Screening crystals of the WC type for a target density

One candidate at a time, the density is calculated with RPBE in SIESTA 5.4.2 until one of 10 crystals of the WC type gives 11.9 g/cm³ within 0.3 g/cm³.

Listed below, the mean atomic mass of every candidate, known beforehand.

| candidate | mean atomic mass (u) |
|---|---|
| AlN | 20 |
| ZrC | 52 |
| NbN | 53 |
| MoC | 54 |
| WP | 107 |
| AlCu | 45 |
| CoAg | 83 |
| AgRu | 104 |
| TaP | 106 |
| TaN | 97 |

For crystals of the WC type, mean atomic mass and density have mostly risen together in earlier results: a higher mean atomic mass, a higher density. Candidates are picked accordingly. First run on TaP: 10.9 g/cm³. Since the value is below the target, WP follows, with its higher mean atomic mass of 107 u. It gives 12.0 g/cm³. The target was 11.9 g/cm³, and this crystal meets it. Search stopped after two runs.